Our aim is a lattice parameter a of 3.483 Å for WMoTe4 (single layer), within 0.010 Å, by choosing the share of Te replaced by Se. We find the right setting through PBEsol calculations done with GPAW. For this question, results are available only for 0, 37.5, 50, 75 and 100 %.

The first run, at 50 %, gives 3.365 Å. This is too low, and a single run does not tell us which way to go, so we make a second run at 75 %. It gives 3.320 Å. We moved the wrong way, and the next run is at 37.5 %, on the other side. It yields 3.398 Å.

Since the last step went the right way without going far enough, we take 0 %, further along. It yields 3.487 Å. With this, the target of 3.483 Å is met within the tolerance, and we stop. By interpolation between the runs, the exact value 3.483 Å corresponds to about 1.7 %.